A change in volume per atom of 2.695 %, to within 0.200 %, is sought among 11 mercury-doped crystals. Each candidate in turn is calculated with r2SCAN in the unnamed code.

The table below gives the distance to the site's neighbours of each candidate, taken from earlier calculations.

| candidate | crystal structure | defect | mean distance to neighbours (Å) |
|---|---|---|---|
| Ga2Te5 | I4/m | Hg-doped, cell of 56 atoms | 2.835 |
| InN | zinc blende | Hg-doped, cell of 32 atoms | 2.287 |
| Zn4Cd2Te3S3 | Cm | Hg-doped, cell of 36 atoms | 2.671 |
| In | hcp | Hg-doped, cell of 36 atoms | 3.328 |
| SrCl2 | fluorite | Hg-doped, cell of 48 atoms | 2.996 |
| Li2ZrTeO6 | R3 | Hg-doped, cell of 40 atoms | 2.160 |
| NbAlO4 | Pbcn | Hg-doped, cell of 48 atoms | 2.188 |
| ZnAg2SiS4 | Pc | Hg-doped, cell of 32 atoms | 2.543 |
| AlGaIn2N4 | I-4 | Hg-doped, cell of 32 atoms | 2.240 |
| Na2H6SeSO10 | P1 | Hg-doped, cell of 40 atoms | 2.670 |
| AlGa2InO6 | R3 | Hg-doped, cell of 40 atoms | 2.230 |

For mercury-doped crystals, previous results indicate that the distance to the site's neighbours and the change in volume per atom tend to move in opposite directions, a larger distance to the site's neighbours mostly accompanying a smaller change in volume per atom. The next candidate is chosen with this in mind.

The search starts with Hg-doped NbAlO4, which gives 2.967 %.

The value is too high. A crystal with a larger distance to the site's neighbours is taken next, Hg-doped AlGa2InO6 (2.230 Å), and gives 3.079 %.

With Hg-doped AlGa2InO6 the result moves the wrong way, so the distance to the site's neighbours is only a rough guide. The search continues from here. Since the result exceeds the target, Hg-doped InN is chosen next for its larger distance to the site's neighbours of 2.287 Å. Its value is 0.618 %.

The result is below the target, which points to a crystal with a smaller distance to the site's neighbours. Hg-doped AlGaIn2N4, whose distance to the site's neighbours is 2.240 Å, gives 2.632 %.

The search therefore ends here, after four runs, with this crystal as the answer.